Which of 10 crystals that contain lutetium has a band gap of 5.35 eV, within 0.20 eV? We calculate the band gap with r2SCAN in VASP 6.6.1, one candidate at a time. The starting point is the volume per atom of each candidate, which earlier calculations supply as follows.

```
candidate,volume per atom (Å³)
LuAsS4 (I4_1/amd),23.85
CsLuS2 (R-3m),27.92
LuHg (CsCl type),23.78
Lu3Al4InO12 (R3),10.06
LaLuIn2O6 (I-42m),13.48
Cs2LuAuI6 (P4/mmm),44.83
LuYSi2O7 (C2),12.82
LuTlO2 (R-3m),16.21
PrLuSn6 (P4/mmm),25.95
LuYSi2O7 (C2/c),12.83
```

The choice of the next candidate follows a trend seen in earlier results for crystals that contain lutetium: a larger volume per atom mostly comes with a smaller band gap.

The first candidate is LaLuIn2O6, and its band gap comes out as 2.85 eV.

We are below the target and move to LuYSi2O7 (C2), whose volume per atom of 12.82 Å³ is smaller. This gives 5.36 eV.

The result meets the target of 5.35 eV, so this crystal is the one sought.